Change in volume per atom as a selection criterion for point defects in crystals that contain oxygen

Among 10 point defects in crystals that contain oxygen, one is sought whose change in volume per atom lies within 0.3 % of 1.5 %. The change in volume per atom is obtained candidate by candidate from r2SCAN+D3(BJ) calculations in the unnamed code. The following table gives, for each candidate, the distance to the site's neighbours as found in earlier calculations.

| candidate | crystal structure | defect | mean distance to neighbours (Å) |
|---|---|---|---|
| SrTiO3 | I4/mcm | S-doped, cell of 40 atoms | 2.2856 |
| Ta2O5 | Cmmm | 20% H | 1.8592 |
| Bi2O3 | P31c | 12.5% Cd | 2.2894 |
| K3TaO8 | I-42m | Nb-doped, cell of 48 atoms | 2.0282 |
| Mg3Zn2O5 | R-3m | Al-doped, cell of 70 atoms | 1.9572 |
| AgSbO3 | Fd-3m | P-doped, cell of 40 atoms | 1.7264 |
| AlGa3O6 | R3 | Zn-doped, cell of 40 atoms | 2.0468 |
| MgTa2O6 | Pmn2_1 | P-doped, cell of 36 atoms | 2.4512 |
| In2CdO4 | spinel | Ga-doped, cell of 56 atoms | 2.0258 |
| V2O5 | Pmmn | Zr-doped, cell of 28 atoms | 2.0670 |

Among point defects in crystals that contain oxygen, a larger distance to the site's neighbours has mostly gone with a larger change in volume per atom in earlier results, and the choice is guided by this.

P-doped AgSbO3 is taken first. Its change in volume per atom is -4.2 %.

The result falls short of the target. The next candidate is therefore Zr-doped V2O5, whose distance to the site's neighbours is larger at 2.0670 Å, and it yields 1.0 %.

With the result below the target, S-doped SrTiO3 follows, having a distance to the site's neighbours of 2.2856 Å, which is larger. Its result is 3.3 %.

The distance to the site's neighbours of the wanted crystal should lie between 2.0670 Å and 2.2856 Å, on the evidence of the results so far and the rule behind the search. No untried candidate is to be found there, so the search stopped after three runs. The nearest result was 1.0 %, for Zr-doped V2O5.